# Locating the biaxial strain in the (001) plane at which Na2WO4 (spinel) attains a given minimum direct gap

Calculations with PBE in VASP 6.6.1 are used to locate the biaxial strain in the (001) plane at which the minimum direct gap of Na2WO4 (spinel) reaches 4.881 eV to within 0.007 eV. Runs are limited to 0, +0.8, +1.6 and +2.4 %, and no intermediate settings are available.

The first run, at 0 %, gives 4.924 eV. A value that is too high at the outermost setting leaves only one direction for the search. The next run therefore used +1.6 %, and the value obtained was 4.829 eV. A straight line through the last two runs reaches the target at about +0.72 %. The nearest available setting is +0.8 %, which gives 4.879 eV. With this, the target of 4.881 eV is met within the tolerance, and the search stops here.